The task is to pick out, among 11 crystals that contain tungsten, one with a volume per atom of 23.492 Å³, within 0.400 Å³. Each candidate is calculated in turn with rev-vdW-DF2 in VASP.

Each candidate comes with a known mean atomic mass, collected in the table below.

```
candidate,mean atomic mass (u)
TiW3Si5 (Cm),82.2
Hf3WTe8 (Imm2),145.0
Re3WTe5Se3 (P3m1),134.8
WSnSe4 (Pmn2_1),103.1
W2SeS3 (Imm2),90.5
Ta2W4C5N (Cm),97.6
ZrWSb2Cl2 (P-6m2),98.2
W3TeS5 (Cm),93.3
WGeTe2S2 (P3m1),96.0
WSn3Se5S3 (P3m1),85.9
VW2MoS8 (Imm2),64.3
```

In earlier calculations on crystals that contain tungsten, a higher mean atomic mass has mostly been accompanied by a larger volume per atom, which gives the search a sensible direction. First in line is Ta2W4C5N, with a calculated volume per atom of 10.699 Å³. The result falls short, which calls for a crystal with a higher mean atomic mass. The choice falls on Re3WTe5Se3, at 134.8 u, and the calculation gives 23.701 Å³. Re3WTe5Se3 delivers 23.701 Å³, within range of 23.492 Å³, which brings the search to an end.